A target ionisation energy among films that contain oxygen

Among 9 films that contain oxygen, one with an ionisation energy of 6.85 eV, within 0.20 eV, is wanted. Calculations with r2SCAN in VASP treat one candidate at a time. The crystal structures had been relaxed beforehand with a different method, PBEsol. The table below lists the band gap of each candidate, as known from earlier calculations.

| candidate | crystal structure | film | band gap (eV) |
|---|---|---|---|
| Si2N2O(010) | Cmc2_1 | 11.0 Å | 3.661 |
| SrO(110) | rock salt | 9.1 Å | 2.057 |
| LiNbO2(11-20) | P6_3/mmc | 7.2 Å | 0.521 |
| Hf3S2O4(100) | – | 8 Å, S at the surface | 1.933 |
| CaTiO3(001) | Pnma | 5.3 Å | 3.485 |
| CdO(11-20) | wurtzite | 9.1 Å | 0.876 |
| NaCo2AgO4(010) | C2/m | 5.7 Å | 0.692 |
| K2PdO2(010) | Immm | 7.9 Å | 0.298 |
| Zr3W2O10(110) | – | 7 Å, W at the surface | 0.792 |

The choice is guided by a trend seen in earlier results for films that contain oxygen. In these, the ionisation energy is mostly higher where the band gap is larger.

For CaTiO3(001), the first candidate, the calculation yields 6.32 eV. The value lies below the target. A larger band gap is called for, and Si2N2O(010), at 3.661 eV, gives 6.85 eV. The tolerance is satisfied. The search ends with this crystal.